Finding the pressure that gives VMoN2 (P4/mmm) a target change in volume per atom

Aim: find the pressure at which VMoN2 (P4/mmm) has a change in volume per atom of −1.9 %, within 0.2 %, using PBEsol in VASP. Settings are limited to 5, 10, 15 and 20 GPa.

First run at 5 GPa: −1.4 %.

Because the first run already sits at the end of the available range and its result is too high, the search continues on the one remaining side with 15 GPa, which yields −3.8 %.

The target lies between the results at 5 GPa and 15 GPa, so the next run is at 10 GPa, between them: −2.6 %.

The target of −1.9 % falls between the results for 5 GPa and 10 GPa, and neither is close enough. The best available is 5 GPa, with −1.4 %. Interpolating linearly between the two gives about 7.1 GPa.

All runs described above, in the order they were made:

| pressure (GPa) | change in volume (%) |
|---|---|
| 5 | −1.4 |
| 15 | −3.8 |
| 10 | −2.6 |